### Which biaxial strain in the (0001) plane brings TiCrCN (R3m) to the wanted strain normal to the plane?

We look for the biaxial strain in the (0001) plane at which the strain normal to the plane of TiCrCN (R3m) reaches -1.5 %, within 0.1 %, and answer this with PET-OMat-S calculations in UPET. At present the workflow accepts just the settings -2, -1, +1 and +2 %.

The first result is 0.5 %, at -1 %. The result so far is too high. Since a crystal that is stretched in a plane usually gets thinner across it, the search moves to +2 %, which gives -1.5 %. That meets the tolerance, and the search for -1.5 % ends here.